# Search over thickness of a film with (010) faces for a target work function of Al3Cu (C2/m)

The question is which thickness of a film with (010) faces brings the work function of Al3Cu (C2/m) to 4.42 eV within 0.01 eV. It is answered by runs with PBEsol in Quantum ESPRESSO 7.5. Runs are possible only at 4.2, 5.6, 7 and 8.4 Å.

The search begins at 4.2 Å, which gives 4.44 eV. The first run used an end setting. Its result is too high. So the remaining candidates all lie on one side. The run at 7 Å comes next. It yields 4.24 eV. The runs at 4.2 Å and 7 Å bracket the target. The next run is at 5.6 Å, which lies between the two. It gives 4.42 eV. The result is close enough to the target. No further runs are needed.